Here's the question. At what strain along [001] under uniaxial stress does the electron mean free path at 300 K of HfC (rock salt) reach 23.40 nm, within 0.30 nm? We answer it with PBEsol calculations in the unnamed plane-wave code. The choices are -3, -1.5, 0, +1.5 and +3 %. Those are the only settings we can run.

Start with 0 %. It comes out at 24.22 nm.
That's too high. One run doesn't tell us which way to go. So we try +1.5 % next. It gives 22.72 nm.
So the search ends without a match. The target is 23.40 nm. It sits between 0 % and +1.5 %. There is no setting between those two. The best we have is +1.5 %, which gives 22.72 nm. A linear estimate puts the target at about +0.8 %.